**Strain along [1-100] under uniaxial stress as a control on the volume per atom of LaSm (R-3m)**

At which strain along [1-100] under uniaxial stress would the volume per atom of LaSm (R-3m) come to 35.565 Å³, within 0.020 Å³? We answered this with PET-OMat-S runs in UPET 0.3.1. Runs were possible only at -0.75, 0, +0.75 and +1.5 %.

A first run at 0 % gave 35.449 Å³.

Because stretching a crystal usually gives it more volume, and the value so far was too low, we moved to +0.75 %. It gave 35.566 Å³. This met the target of 35.565 Å³ within the tolerance after two runs in total.